This entry searches 11 films that contain phosphorus for one with an electron affinity of 3.580 eV, allowing 0.040 eV. I calculate candidates in turn with PBE, using Quantum ESPRESSO.

Below, the candidates are listed with their band gap, taken from earlier calculations.

| candidate | crystal structure | film | band gap (eV) |
|---|---|---|---|
| Ga3In2P5(010) | Cm | 8.0 Å | 1.342 |
| AlGaSbP(11-20) | R3m | 4.2 Å | 1.683 |
| Al2AsP(11-20) | P3m1 | 9.9 Å | 1.667 |
| Al3Ga2As2P3(11-20) | R3m | 4.0 Å | 1.970 |
| In3AsPN(11-20) | P3m1 | 8.1 Å | 0.557 |
| Li2ZnCdP2(11-20) | R3m | 8.4 Å | 1.081 |
| Al3In3Sb2AsP3(10-10) | P31m | 12.6 Å | 0.672 |
| Al4AsP3(11-20) | R3m | 7.9 Å | 1.325 |
| In3As2P(11-20) | P3m1 | 8.6 Å | 0.924 |
| Al2Ga2PN3(110) | Fmm2 | 11.9 Å | 0.925 |
| In4AsP2N(11-20) | R3m | 10.2 Å | 0.436 |

Earlier results for films that contain phosphorus show that those with a larger band gap mostly have a smaller electron affinity. This guides the choice of the next candidate.

Starting with Al3In3Sb2AsP3(10-10), the electron affinity is 3.973 eV. Too high, so I pick Li2ZnCdP2(11-20), whose band gap is larger at 1.081 eV. Its result is 3.128 eV. A straight line through the last two results puts the target at a band gap of about 0.862 eV. Of those left, In3As2P(11-20) comes nearest (0.924 eV). It gives 4.094 eV. The last two results, on a straight line, call for a band gap near 1.008 eV. Al2Ga2PN3(110) comes closest with 0.925 eV and gives 3.566 eV. That matches the target of 3.580 eV, and the search stops after four runs.